# Matching a wanted work function within films that contain silicon: a computational search

Which of 8 films that contain silicon has a work function of 4.736 eV, within 0.060 eV? We calculate the work function one candidate at a time with LDA in SIESTA 5.4.2.

From earlier calculations, the candidates have the following values of mean nearest-neighbour distance.

```
candidate        crystal structure                     film  mean nearest-neighbour distance (Å)
Zr3Si2(100)                      –  11 Å, Si at the surface                                2.605
NiIrSi2(100)                Pmn2_1                    5.2 Å                                2.280
HfTiNi2Si4(100)                  –   8 Å, Hf at the surface                                2.376
AlNi4Si3(100)                    –  10 Å, Al at the surface                                2.266
Zr9Si4C2(100)                    –   11 Å, C at the surface                                2.396
Zr9Ga2Si4(100)                   –  11 Å, Ga at the surface                                2.641
HfPdSi(001)                      –  11 Å, Si at the surface                                2.532
NiPdSi2(010)                Pmn2_1                   10.9 Å                                2.316
```

Among films that contain silicon, a larger mean nearest-neighbour distance has mostly gone with a smaller work function in earlier results. We use this to pick candidates.

The first candidate is HfPdSi(001), with a work function of 3.822 eV. The result is below the target. Next is HfTiNi2Si4(100), with a smaller mean nearest-neighbour distance of 2.376 Å, giving 4.146 eV. The value is too low, and NiIrSi2(100), having a smaller mean nearest-neighbour distance of 2.280 Å, is therefore examined. It gives 4.888 eV. By a linear estimate the target lies at a mean nearest-neighbour distance of about 2.300 Å. NiPdSi2(010) (2.316 Å) is the nearest candidate left and gives 4.843 eV. After four runs, the search ends without a match. The results so far, together with the rule guiding the search, place the wanted mean nearest-neighbour distance between 2.316 Å and 2.376 Å, but none of the untried candidates falls in that range. The closest result was that of NiPdSi2(010), at 4.843 eV.